Screening crystals that contain carbon for a target bulk modulus

The study searches 11 crystals that contain carbon for one with a bulk modulus of 321.55 GPa, within 9.00 GPa. We compute the bulk modulus for one candidate after another, using PET-OMAD-S in UPET 0.3.1. Earlier calculations give the formation energy of each candidate, as the table lists.

| candidate | structure | formation energy (eV/atom) |
|---|---|---|
| ZrSiGeC | P3m1 | -0.108 |
| Ta3Al4C6 | R-3m | -0.327 |
| WSiC2 | P3m1 | 0.321 |
| Nb3CN2 | P6_322 | -1.113 |
| V2WC3 | P-62c | -0.282 |
| Lu2MgC2 | P-3m1 | 0.048 |
| HfTa2CN2 | P3m1 | -1.198 |
| Ta4WC5 | I4/m | -0.508 |
| Sb4C3 | R-3m | 1.170 |
| TiTaNbC3 | I4mm | -0.797 |
| Ta2WC3 | C2/m | -0.394 |

Among crystals that contain carbon, a higher formation energy mostly goes with a lower bulk modulus, according to earlier results. The search uses this to pick the next candidate.

Our first calculation, on V2WC3, returns 308.56 GPa. The value falls short, so we move to Ta2WC3, with a lower formation energy of -0.394 eV/atom. It returns 326.91 GPa. That matches the target of 321.55 GPa, and the search stops after two runs.